The task is to find a crystal with a volume per atom of 21.820 Å³, within 0.300 Å³, among 9 crystals of space group P3m1. Each candidate is calculated separately with PBE in the unnamed plane-wave code. The mean atomic mass of every candidate is already known. The table lists it.

```
candidate   mean atomic mass (u)
GaIn3Sb2N2                    86
Ga2AsP                        61
Nb2WSe5                       96
Al3BAs4                       49
Zn5BiO                        79
ZnBe5Se6                      49
SrCuB5                        29
FeCo4                         58
Zn3BeSe4                      65
```

In earlier results for crystals of space group P3m1, the mean atomic mass and the volume per atom mostly rise together, so a higher mean atomic mass points to a larger volume per atom. This rule informs the choice.

Starting with Nb2WSe5, we obtain 22.719 Å³. The value lies above the target. A lower mean atomic mass is called for, and GaIn3Sb2N2, at 86 u, gives 21.585 Å³. This value is close enough to the target of 21.820 Å³. The search among the crystals ends here.